Here the target is a minimum direct gap of 0.523 eV for WMoTe3S (Imm2), within 0.009 eV, and the quantity we vary is the biaxial strain in the (010) plane. Calculations are done with rev-vdW-DF2 in Quantum ESPRESSO 7.5. Keep in mind that calculations are available only at -3, -2, -1 and 0 %, so the answer has to be one of these settings.

We start at 0 % and obtain 0.385 eV.

A value that is too low at an extreme setting leaves only one direction open. Accordingly, -2 % was examined next, and it gave 0.524 eV. The target is met within the tolerance, and the search is complete.